At what pressure is the minimum direct gap of Sr2HfSnO6 (Fm-3m) equal to 4.857 eV, within 0.020 eV? r2SCAN calculations in VASP give the answer. Calculations can be done at 0, 2, 4 and 6 GPa and at no other setting.

The first run, at 4 GPa, gives 5.101 eV. That is too high, and one run does not show which way to go. A second run at 0 GPa gives 4.853 eV. The result lies within the tolerance, so no further run is needed.